For AsTe (rock salt), the biaxial strain in the (001) plane that gives a strain normal to the plane of 0.5 %, within 0.1 %, is sought here with PBEsol in GPAW. Calculations can be carried out only at the following settings: -1, -0.5, +0.5 and +1 %.

The search starts at -0.5 %, which gives 0.2 %.

At this stage the value is too low. Given that a crystal that is stretched in a plane usually gets thinner across it, -1 % is the setting to try next, and it gives 0.5 %. That result lies within the tolerance, so the search stops here after two runs.